What biaxial strain in the (0001) plane gives Cr2O3 (R-3c) the density we are after

You wanted to know what biaxial strain in the (0001) plane brings the density of Cr2O3 (R-3c) to 5.154 g/cm³, give or take 0.005 g/cm³. I ran rigid-ion Morse calculations in LAMMPS to find out. The calculations can only be run at -0.5, 0, +0.5 and +1 %.

Starting at -0.5 %, I obtained 5.168 g/cm³. So far the value had come out too high. As stretching a crystal usually lowers its density, the sensible next step was +0.5 %, and that run gave 5.114 g/cm³. With the target somewhere between the values at -0.5 % and +0.5 %, the obvious next step was a run at 0 %. It came out at 5.141 g/cm³. So the search ends without a match. The target, 5.154 g/cm³, falls between the results for the neighbouring settings -0.5 % and 0 %, and neither is within the tolerance. The closest result is 5.141 g/cm³, for 0 %. On a straight line between the two, the target would be met at about -0.24 %.